Our task is to find the biaxial strain in the (10-10) plane at which Cr2O3 (R-3c) has a minimum direct gap of 1.55 eV, within 0.01 eV. Calculations with WC, run in SIESTA, will answer it. Before these calculations, the structures were relaxed with a different method, r2SCAN. Only the settings -2, -1, 0, +1 and +2 % are open to calculation, and no values in between can be tried.

We begin at 0 % and obtain 1.61 eV. Too high, then. One point says nothing about direction, so we add a run at +1 % and obtain 1.58 eV. The last two points, joined by a straight line, reach the target at about +2.0 %. At +2 %, the nearest setting, the result is 1.55 eV. This meets the tolerance, and no further runs are needed.